## Screening crystals of space group I4/mmm for a target mean nearest-neighbour distance

The question is which of 13 crystals of space group I4/mmm has a mean nearest-neighbour distance of 2.3834 Å, to within 0.0500 Å. The mean nearest-neighbour distance is calculated for one candidate at a time with PBE+D4 in CP2K. Each candidate's mean atomic mass is already on hand and is given in the table below.

| candidate | mean atomic mass (u) |
|---|---|
| KAgO | 54 |
| CsAgO | 86 |
| K5Sr2Sb3 | 74 |
| ZnHg3 | 167 |
| NaAgO | 49 |
| Bi2SeO2 | 106 |
| RbAgO | 70 |
| Na5In3O4 | 44 |
| Al4Ag | 43 |
| K5Ba2Sb3 | 84 |
| Rb4SrMgZn2F12 | 41 |
| Ca4Sb2O | 60 |
| CdAg2 | 109 |

Earlier results for crystals of space group I4/mmm show that those with a higher mean atomic mass mostly have a larger mean nearest-neighbour distance, which guides the choice here. Starting with CdAg2: 2.8552 Å. Since that is too high, K5Sr2Sb3 is run next for its lower mean atomic mass (74 u). It gives 3.5466 Å. With K5Sr2Sb3 the value moved away from the target rather than towards it, which shows that mean atomic mass is not the whole story. The search continues. As the result is above the target, the next candidate should have a lower mean atomic mass. Rb4SrMgZn2F12, at 41 u, comes out at 2.2393 Å. By a linear estimate the target sits at a mean atomic mass of about 45 u, so the next candidate is Na5In3O4, with 44 u, the nearest of those left. Result: 2.2903 Å. Below target, hence a candidate with a higher mean atomic mass: NaAgO, with 49 u, giving 2.1598 Å. NaAgO does not follow the rule of thumb: its result is further from the target. Mean atomic mass alone is not enough to guide the choice, and we go on. Since that is too low, RbAgO is run next for its higher mean atomic mass (70 u). It gives 2.3350 Å. RbAgO meets the target with 2.3350 Å, after six runs in all.